The question was at which share of Te replaced by S the volume per atom of SnPb4Te5 (C2/m) would reach 25.367 Å³, within 0.400 Å³. Calculations with PBEsol in VASP were used to answer it. Only the settings 0, 20, 60, 80 and 100 % were open to calculation.

The search began at 20 %, where the value came out at 31.261 Å³. As the result lay above the target and the direction was not yet known, a second run was made at 60 %. This gave 28.149 Å³. A straight line through the last two runs reached the target at about 96 %. The nearest available setting was 100 %, which gave 25.272 Å³. This lay within the tolerance of the target, and the search ended there after three runs.